Calculations with PBEsol in Quantum ESPRESSO 7.5 are used to find a pressure for LiCl (rock salt). At that setting, the minimum direct gap should equal 6.96 eV within 0.03 eV. Only the settings 0, 2, 4 and 6 GPa can be computed. Values between them are not available.

The first run, at 0 GPa, gives 6.35 eV.

The value from the first run is too low. That run used the outermost setting, so nothing lies further in that direction. We therefore turn to 4 GPa, and obtain 6.95 eV. That value falls within the tolerance, and the search stops here.